**Screening crystals that contain selenium by Fermi velocity**

From 11 crystals that contain selenium, find one with a Fermi velocity of 3.49 ×10⁵ m/s, to within 0.20 ×10⁵ m/s. Candidates are calculated singly with PBEsol in FLEUR MaX-R8.1. All structures come from an earlier relaxation with PBE+D3(BJ), a different method. Each candidate's mean atomic mass is listed here:

```
candidate	mean atomic mass (u)
PtSe2 (CdI2 type)	117.7
PtTeSe (P3m1)	133.9
BiSe (NiAs type)	144.0
TiSe2 (CdI2 type)	68.6
BiSe (rock salt)	144.0
NiTeSe (P3m1)	88.4
HfTeSe (P3m1)	128.4
VSe2 (CdI2 type)	69.6
AuBSe2 (P3m1)	91.4
SnTeSe (P3m1)	108.4
GaAgSeS (R3m)	72.2
```

Guide for the choice: in earlier results for crystals that contain selenium, the Fermi velocity is mostly higher where the mean atomic mass is higher.

1. The first candidate is PtTeSe, with a Fermi velocity of 5.46 ×10⁵ m/s.
2. Since the value is too high, the search moves to a lower mean atomic mass. The choice is SnTeSe (108.4 u), which gives 6.07 ×10⁵ m/s.
3. This is a step in the wrong direction: SnTeSe does not follow the rule of thumb, showing that mean atomic mass is not the only factor. The search continues. To bring the value down, GaAgSeS is taken next, since its mean atomic mass is lower (72.2 u). The result is 3.60 ×10⁵ m/s.

Here the crystal meets the target of 3.49 ×10⁵ m/s, and no further candidates need checking.